Finding a target density of states near the Fermi level among crystals of space group P4mm that contain oxygen

Among 8 crystals of space group P4mm that contain oxygen, one with a density of states near the Fermi level of 0.50 states/eV per atom (tolerance 0.01 states/eV per atom) is wanted. Candidates are calculated singly with rVV10 in the unnamed plane-wave code.

The table lists the volume per atom of each candidate, taken from earlier calculations.

```
candidate  volume per atom (Å³)
ZnCuO2                     12.5
CdAu2SnO4                  16.3
CdCu2SnO4                  14.6
HfCdCu2O4                  12.8
CuSn3O4                    17.3
CdAg2SnO4                  15.9
CdCu2SiO4                  11.4
ZnFeO2                     11.0
```

Earlier results for crystals of space group P4mm that contain oxygen show that those with a larger volume per atom mostly have a lower density of states near the Fermi level. This guides the choice of the next candidate.

1. We start with CdAg2SnO4. Its density of states near the Fermi level comes out as 0.34 states/eV per atom.
2. Since the value is too low, we choose HfCdCu2O4, whose volume per atom is smaller at 12.8 Å³. The result is 0.21 states/eV per atom.
3. HfCdCu2O4 goes against the rule of thumb: its result is further from the target, so other factors besides the volume per atom matter. Since the value is too low, we choose ZnFeO2, whose volume per atom is smaller at 11.0 Å³. The result is 0.56 states/eV per atom.
4. From a linear estimate, the target lies at a volume per atom of about 11.3 Å³. Among the candidates left, CdCu2SiO4 is closest with 11.4 Å³, giving 0.50 states/eV per atom.

It is the crystal that was looked for, found after four runs.